**Adjusting the biaxial strain in the (001) plane until GdBrO (P4/nmm) has the required band gap**

The question is which biaxial strain in the (001) plane gives GdBrO (P4/nmm) a band gap of 5.57 eV, to within 0.01 eV. I answered it with HSE06 calculations in VASP. Geometries come from an earlier relaxation with PBE+D3(BJ). Runs are only available at -3, -2, -1 and 0 %.

The first run, at 0 %, gives 5.43 eV. Since the starting run used an extreme setting and fell short, everything left lies on one side of it. -1 % is next and gives 5.49 eV. A linear estimate from the last two runs points to about -2.3 %, so I ran the nearest setting, -2 %: 5.58 eV. This is within the tolerance, and the search is done.